Task: find the biaxial strain in the (0001) plane at which the minimum direct gap of YSc2In2N5 (R3m) reaches 1.089 eV, within 0.010 eV. Calculations with LDA in Quantum ESPRESSO 7.5 answer this. The available settings are 0, +0.8, +1.6 and +2.4 %, and nothing in between can be run.

Run one: +2.4 %, giving 1.215 eV. Already at an end of the range, the first run gave a value that is too high. That leaves settings on one side only. Next is +1.6 %, which gives 1.152 eV. By a linear estimate, the target lies near +0.80 %. The next run uses the nearest setting, +0.8 %, and returns 1.087 eV. This lies within the tolerance. Done in three runs.

For reference, the runs in the order they were carried out:

| strain (%) | minimum direct gap (eV) |
|---|---|
| 2.4 | 1.215 |
| 1.6 | 1.152 |
| 0.8 | 1.087 |